# A worked example: share of Hf replaced by Ti and the band gap of HfO2 (P4_2/nmc)

For HfO2 (P4_2/nmc), we look for the share of Hf replaced by Ti that gives a band gap of 4.48 eV (within 0.10 eV). Calculations with PBEsol in GPAW will tell us. The available settings are 0, 50, 75 and 100 %. No values in between can be computed here.

We start at 100 %. The result is 2.41 eV. We started at the extreme setting. The value was too low. So we can only move in one direction, and 75 % comes next. It gives 2.49 eV. We are closer, yet not there. Going further, to 0 %, we get 4.44 eV. This is within the tolerance, and the search ends. In total we made three runs.